Goal for NbVO4 (Cmmm): find the biaxial strain in the (100) plane at which its in-plane stress reaches 4.568 GPa, within 0.500 GPa. We calculate this with PET-OMat-S in UPET 0.3.1. The available settings are limited to -1, -0.5, +0.5 and +1 %, and the answer must be sought among these.

First run at −0.5 %: −2.331 GPa. The value so far is too low. Since more stretching needs more tensile stress, the next run uses +0.5 %, which gives 2.388 GPa. A straight line through the last two runs hits the target at about +0.96 %. The nearest available setting is +1 %, which gives 4.555 GPa. Close enough to 4.568 GPa, so we're done.